The target is a band gap of 0.904 eV for Be2Cd3Se4S (I-4m2), within 0.010 eV, and the variable to adjust is the biaxial strain in the (001) plane. Each run was a calculation with PBEsol in VASP. For this part of the report, the only settings that could be modelled were -3, -1.5, 0, +1.5 and +3 %.

I started at 0 %, which gives 0.957 eV.

This is too high, and one run does not show which way to go, so a second run was made at −1.5 %. It gives 0.898 eV.

As this falls within the tolerance, no further runs were needed.

An interpolation between the runs suggests that exactly 0.904 eV corresponds to about −1.35 %.